# A crystal with the wanted maximum gap near the Fermi level among point defects in crystals that contain oxygen

The question was which of these 8 point defects in crystals that contain oxygen has a maximum gap near the Fermi level of 4.7 eV, give or take 0.1 eV. I ran the candidates one by one with r2SCAN in GPAW. Earlier calculations give the distance to the site's neighbours for each candidate:

\begin{tabular}{lrrr}
\hline
candidate & crystal structure & defect & mean distance to neighbours (Å) \\
\hline
Zr3TiO8 & I-42m & N-doped, cell of 24 atoms & 2.18 \\
GeO2 & rutile & 6.25\% F & 2.07 \\
MgZnIn4O8 & F-43m & 12.5\% F & 2.33 \\
TaAlO4 & I4\_1md & Nb-doped, cell of 36 atoms & 1.98 \\
TiGeO4 & I4\_1/a & Nb-doped, cell of 24 atoms & 2.10 \\
Ba3HfTi2O9 & Pmm2 & Cl-doped, cell of 30 atoms & 2.48 \\
MgAlInO4 & Imma & Hg-doped, cell of 28 atoms & 2.25 \\
SrWO4 & I4\_1/a & Ta-doped, cell of 24 atoms & 1.86 \\
\hline
\end{tabular}

The choice follows a trend seen for point defects in crystals that contain oxygen: where the distance to the site's neighbours is larger, the maximum gap near the Fermi level is mostly smaller.

1. I started with N-doped Zr3TiO8, which gave 1.9 eV.
2. The value was too low, so the next candidate needed a smaller distance to the site's neighbours. Ta-doped SrWO4 has 1.86 Å. Its result was 4.7 eV.

That matches 4.7 eV within the tolerance. This is the one. It took two runs.